Calculations with r2SCAN in VASP 6.6.1 were used to find the strain along [110] under uniaxial stress at which the volume per atom of CdS (zinc blende) came to 25.462 Å³, to within 0.010 Å³. Runs were available for -2, -1, 0, +1 and +2 %, and only for these.

Starting at -2 %, the calculation returned 25.307 Å³. The value so far was too low. Because stretching a crystal usually gives it more volume, the next run used -1 %, which gave 25.385 Å³. The straight line through the last two points crossed the target at about 0.0 %. At 0 %, the nearest setting, the result was 25.456 Å³. The search ended here, since the result was within the tolerance.